The task here is to pick out, from 8 crystals of space group P-3m1 that contain tellurium, one with a formation energy of -0.245 eV/atom to within 0.040 eV/atom. The formation energy is calculated one crystal after another, using PBE+D3(BJ) in VASP. From earlier calculations, the volume per atom of each candidate is already known:

| candidate | volume per atom (Å³) |
|---|---|
| Pt2TeSe3 | 20.756 |
| GaInTeSe | 29.570 |
| Hf2TeSe3 | 25.230 |
| Zr2TeSe3 | 25.252 |
| Nb2TeS3 | 20.284 |
| Ti2TeSe3 | 21.539 |
| PbSb4Te7 | 31.831 |
| Cu2Sb2Te5 | 25.495 |

The choice leans on earlier results for crystals of space group P-3m1 that contain tellurium, where a larger volume per atom has mostly meant a higher formation energy.

Candidate 1 is Ti2TeSe3, with a formation energy of -1.009 eV/atom. The result is below the target, so the next candidate should have a larger volume per atom. GaInTeSe has 29.570 Å³ and comes out at -0.335 eV/atom. The last two results, joined by a straight line, point to a volume per atom of about 30.642 Å³. Among the candidates left, PbSb4Te7 is nearest, with 31.831 Å³, and gives -0.163 eV/atom. Nothing found after three runs. The goal was -0.245 eV/atom, and the results point to a volume per atom somewhere between 29.570 Å³ and 31.831 Å³. No candidate left to try sits in that range. The nearest value came from PbSb4Te7, with -0.163 eV/atom.